Among 14 crystals of space group R3m, we seek one with a minimum direct gap of 1.779 eV within 0.100 eV. The calculations use LAK as implemented in VASP, one candidate at a time. Known values of the volume per atom, from earlier calculations, are listed for each candidate in the table.

```
candidate	volume per atom (Å³)
YSc2Ga2N5	11.5
AlInCdO4	12.6
NaGeNO	17.7
Si3Ge5	22.6
MgSiN2	10.9
AlIn4Sb5	36.1
ScAlN2	12.7
Al2SbP	25.4
HfPbO3	14.5
GaAlP2	21.3
MgHgTe2	36.2
B2SbP	15.2
Al2SbAs	27.1
In2O3	13.9
```

Among crystals of space group R3m, those with a larger volume per atom mostly have a smaller minimum direct gap, according to earlier results. The search uses this trend. In2O3 is calculated first. The result is 1.557 eV. The result is too low. We therefore pick a crystal with a smaller volume per atom: AlInCdO4, at 12.6 Å³. It gives 1.744 eV. It matches 1.779 eV within the tolerance. The search ends after two runs.